In this section, the biaxial strain in the (001) plane was sought at which the volume per atom of Sr2NbRuO6 (I4/m) reached 13.008 Å³ to within 0.020 Å³. The runs were made with MACE-MPA-0 in MACE. No settings other than -1.6, -0.8, 0, +0.8 and +1.6 % could be used for the runs.

At 0 %, the first calculation yielded 13.070 Å³.

Because stretching a crystal usually gives it more volume, and the value up to this point was too high, −0.8 % was taken as the next setting. It yielded 12.964 Å³. The search ended without success. Between the neighbouring settings −0.8 % and 0 % the result crossed the target of 13.008 Å³, but both values lay outside the tolerance. The nearer of the two was −0.8 %, at 12.964 Å³, and a straight line between them gave about −0.47 % for the target.